The aim here is to find the biaxial strain in the (001) plane at which Al2Ga2InAs5 (I-4m2) has a band gap of 0.42 eV, within 0.01 eV. The calculations use PBEsol in Quantum ESPRESSO 7.5. Keep in mind that results exist only at 0, +1, +2 and +3 %.

We start at 0 %, which gives 0.58 eV. An extreme setting was tried first. The value there is too high. Only one direction is left open. Setting +2 % is run next. It yields 0.42 eV. It is within the tolerance, so the search is done after two runs.